# Tuning the volume per atom of Cu (fcc) by strain along [111] under uniaxial stress

To establish the strain along [111] under uniaxial stress at which the volume per atom of Cu (fcc) equaled 11.922 Å³ to within 0.009 Å³, a series of PBE+rVV10L calculations was run in VASP. Only the settings 0, +1, +2 and +3 % were available for the calculations.

The search began at 0 %, which gave 11.811 Å³. The result was too low, so the next setting was taken on the side indicated by the relation that stretching a crystal usually gives it more volume. +1 % was then calculated, giving 11.865 Å³. A linear estimate from the last two runs placed the target near +2.1 %. The run at +2 %, the closest available setting, yielded 11.924 Å³. This met the target of 11.922 Å³ within the tolerance, completing the search after three runs.